Picking a crystal by elastic constant C11 among crystals that contain tin

I wanted one of 10 crystals that contain tin with an elastic constant C11 of 194 GPa, within 6 GPa. The candidates were calculated one by one with MACE-MPA-0 in MACE.

Earlier calculations give the following formation energy for the candidates:

| candidate | structure | formation energy (eV/atom) |
|---|---|---|
| ZrHfSnPb3O9 | P3m1 | -2.293 |
| Ge3Sn3P2N6 | P-6 | 0.190 |
| Si3GeSn2 | I-4m2 | 0.126 |
| MoSn2 | I4/mmm | 0.230 |
| MgIn2SnO6 | P-6m2 | -1.811 |
| Au3Sn | Fm-3m | -0.035 |
| In2Au2SnSb | P-4m2 | -0.158 |
| Sn6SeS5 | P-3m1 | -0.407 |
| ZnBeSn2As4 | I-42m | -0.185 |
| Ba3TiSn2O9 | P4/mmm | -2.615 |

Looking at earlier results for crystals that contain tin, those with a higher formation energy tend to have a lower elastic constant C11. I used that to pick candidates. I started with Ba3TiSn2O9, which gives 251 GPa. Too high. Moving to a higher formation energy, the next candidate is MgIn2SnO6 (-1.811 eV/atom), which gives 195 GPa. It's within the tolerance, so this is the one. Total: two runs.